The strain along [0001] under uniaxial stress required for a chosen band gap in Mg4SiSnO8 (P3m1)

The task is to find the strain along [0001] under uniaxial stress that puts the band gap of Mg4SiSnO8 (P3m1) at 4.688 eV, with a tolerance of 0.006 eV. We calculate with HSE06@PBE, using GPAW. Before these calculations, the structures had been relaxed with PBEsol. The available settings are 0, +0.5, +1 and +1.5 %. There are no runs at any other setting.

At 0 %, the result is 4.738 eV. Too high at an extreme setting means the search can only move one way. The next run uses +0.5 % and returns 4.708 eV.

A linear estimate from the last two runs gives about +0.83 %. The closest available setting is +1 %, and it gives 4.676 eV. No available setting hits 4.688 eV within the tolerance. The two neighbours +0.5 % and +1 % bracket it, and of these +1 % is closer, at 4.676 eV. Linear interpolation between them puts the target at about +0.81 %.